**Reaching a target minimum direct gap for Ca2TaSbO6 (I4/m) by adjusting the pressure**

We want the minimum direct gap of Ca2TaSbO6 (I4/m) to equal 1.761 eV, within 0.008 eV. The setting we vary is the pressure. Each run is a PBE calculation in CP2K. Keep in mind that only a few settings are available. They are 0, 2, 4 and 6 GPa.

Our starting point is 0 GPa. There the calculation gives 1.812 eV.

The first run sat at one end of the range of settings, and its result came out too high. That leaves settings on one side only. The next run, at 2 GPa, gives 1.758 eV. This result is within the tolerance. No more runs are needed.